Which biaxial strain in the (001) plane gives LiGa (Fd-3m) a density of 4.502 g/cm³ within 0.006 g/cm³? Runs with PBEsol in the unnamed plane-wave code answer this. Runs are possible only at -3, -2, -1 and 0 %.

The first run, at 0 %, gives 4.373 g/cm³. −1 % comes next, because the value is too low and stretching a crystal usually lowers its density. It yields 4.412 g/cm³. The last two runs, joined by a straight line, put the target near −3.3 %. At −3 %, the closest setting available: 4.503 g/cm³. The search is complete after three runs, as this result lies within tolerance.